## SiO2 (rutile): the share of Si replaced by W required for a prescribed lattice parameter a

Calculations at the PET-OMAD-S level in UPET 0.3.1 were used to locate the share of Si replaced by W at which SiO2 (rutile) attains a lattice parameter a of 4.3022 Å, to within 0.0200 Å. Runs can be carried out only at 0, 25, 50, 75 and 100 %, with no intermediate settings.

The search starts at 100 % with a result of 4.9627 Å. With the first run placed at one end of the range of settings and its result too high, all remaining candidates lie on a single side. Among them, 50 % comes next, and it gives 4.3581 Å.

The last step went in the right direction but not far enough, so we continued further to 0 %, which gives 4.1954 Å. A straight line through the last two runs reaches the target at about 33 %. The nearest available setting is 25 %, which gives 4.3065 Å. This value is within the tolerance, so the search ends after four runs.